### A screen of films that contain barium for a target net spin moment per atom

The question here is which of 9 films that contain barium has a net spin moment per atom of 0.122 μB to within 0.030 μB. We calculate the net spin moment per atom candidate by candidate with PBEsol, using the unnamed code.

We start from the mean nearest-neighbour distance values of the candidates, which earlier calculations have already provided.

```
candidate,crystal structure,film,mean nearest-neighbour distance (Å)
Ba2CuP2S2O6(001),–,"13 Å, S at the surface",1.82
Ba3Ni3Cl4F14(11-20),–,"11 Å, Cl at the surface",2.01
Ba2TiMnSe6(10-10),P-3m1,6.0 Å,2.62
Ba2CuP2O8(001),C2/m,13.2 Å,1.74
BaMn2P2(101),I4/mmm,10.8 Å,2.42
Ba2TiMnTeSe5(10-10),–,"12 Å, Te at the surface",2.64
Ba2CuP2Se2O6(001),–,"13 Å, Se at the surface",1.85
BaCr2As2(101),I4/mmm,11.4 Å,2.56
Ba3Mn6As2P4(101),–,"11 Å, As at the surface",2.44
```

Among films that contain barium, a larger mean nearest-neighbour distance has mostly gone together with a larger net spin moment per atom in earlier results. This trend guides which candidate we try next.

Calculating Ba2CuP2Se2O6(001) first, we find a net spin moment per atom of 0.077 μB.

This is too low, so we turn to a crystal with a larger mean nearest-neighbour distance: Ba3Ni3Cl4F14(11-20), whose mean nearest-neighbour distance is 2.01 Å. It gives 0.117 μB.

That result lies within the tolerance, which makes this crystal the one sought. The search took two runs in total.